Using PBEsol+D3(BJ) in GPAW, the biaxial strain in the (001) plane was adjusted from run to run to bring the mean nearest-neighbour distance of AlGa5P6 (C222) to 2.3605 Å, within 0.0020 Å. The available settings are limited to -2.4, -1.2, 0, +1.2 and +2.4 %.

Run 1 is at 0 % and gives 2.3521 Å. The value so far is too low. Since stretching a crystal usually moves its atoms apart, the next run used +2.4 %, which gave 2.3708 Å.

On a straight-line estimate the target falls at about +1.1 %, so the next run is at the nearest setting, +1.2 %. It gives 2.3614 Å. This is within the tolerance of the target, so the search ends here.